Among 11 crystals of space group Cm, a crystal is sought whose maximum zone-centre phonon frequency without LO shift is 524.2 cm⁻¹ ± 20.0 cm⁻¹. Candidates are calculated one by one with PET-OMat-S in UPET 0.3.1. The following table gives the known mean atomic mass of all candidates.

```
candidate    mean atomic mass (u)
AlB5P2N4                       17
Ge3Sn2Te4Se                   104
K3Na3Li6As4                    33
Sc5AlInN7                      33
GaIn7Sb7N                     109
Ge3Sn2Se4S                     80
Ge5SnTe4Se2                    96
InAlN2                         42
Y2Sc3InP6                      51
Si4Ge7Pb3                      89
In4SbP3                        84
```

For crystals of space group Cm, earlier results indicate that the maximum zone-centre phonon frequency without LO shift is mostly lower where the mean atomic mass is higher. The search uses this as a guide.

1. Run 1: Y2Sc3InP6, 322.6 cm⁻¹.
2. The value is below the target, which calls for a lower mean atomic mass. K3Na3Li6As4, at 33 u, gives 526.3 cm⁻¹.

The tolerance is met, and this crystal is the one looked for. The search took two runs.